The aim is a volume per atom of 11.77 Å³ (tolerance 0.09 Å³) for ZrC (rock salt), to be reached by adjusting the share of Zr replaced by Nb. All runs are carried out with ABINIT 10.8.3 at the PBE level. Only the settings 0, 33.3, 66.7 and 100 % can be used for runs.

The initial run is carried out at 0 % and gives 13.04 Å³.

The first run was made at an extreme of the available settings, and the value obtained was too high. Only the settings on one side therefore remain, and 66.7 % is taken next. It gives 11.79 Å³. The target of 11.77 Å³ is thus reached within the tolerance, and the search ends here.